## Finding the thickness of a film with (100) faces that gives GeO2 (rutile) the wanted ionisation energy

Using PBEsol+D3(BJ) in GPAW, we look for the thickness of a film with (100) faces at which the ionisation energy of GeO2 (rutile) equals 8.287 eV to within 0.020 eV. Each crystal structure was first relaxed with PBE, and the calculations started from these geometries. Keep in mind that calculations are available only at 4.5, 6.7, 9 and 11.2 Å, so the answer has to be one of these settings.

Starting at 4.5 Å, we find 8.608 eV.
Result of the first run, at an extreme setting: too high. Settings on one side are therefore excluded, and 6.7 Å is run next. It gives 8.446 eV.
Not far enough yet. A run further along, at 9 Å, yields 8.344 eV.
The last step went the right way but not far enough, so we go further, to 11.2 Å. This gives 8.283 eV.
With 8.283 eV at 11.2 Å, we are within the tolerance, so the search ends here.